# Which biaxial strain in the (110) plane gives the target mean nearest-neighbour distance in GaAlAs2 (P-4m2)

The question is what biaxial strain in the (110) plane brings the mean nearest-neighbour distance of GaAlAs2 (P-4m2) to 2.4924 Å, give or take 0.0020 Å. It is settled by rev-vdW-DF2 calculations in VASP 6.6.1. Runs are possible only at -1.2, 0, +1.2 and +2.4 %.

The first run, at 0 %, gives 2.4720 Å. So far the result is too low. It is known that stretching a crystal usually moves its atoms apart. The search therefore moves to +2.4 %, which gives 2.4934 Å. This lies close enough to the target of 2.4924 Å, and the search stops after two runs.